Which of 10 crystals of space group P3m1 has a volume per atom of 11.214 Å³, within 0.200 Å³? I calculate the volume per atom candidate by candidate with PBE in VASP 6.6.1.

For every candidate I already have the mean atomic mass:

```
candidate   mean atomic mass (u)
Ta3Cr3C4                      75
CuAuI2                       129
YAl7N8                        24
La3YO6                        60
NiCu2Ir                       95
Ga2InBN4                      40
Li3Ag3AsP                     56
TiTaW                        138
AlCo2Ag2Sb                    80
Zr2NbCN2                      53
```

I guide the choice by a trend seen in earlier results for crystals of space group P3m1: those with a higher mean atomic mass mostly have a larger volume per atom. I start with Zr2NbCN2. Its volume per atom comes out as 11.907 Å³. The last value is too high. I continue with Ga2InBN4, whose mean atomic mass of 40 u is lower, and get 11.331 Å³. That matches the target of 11.214 Å³ within the tolerance, and I stop after two runs.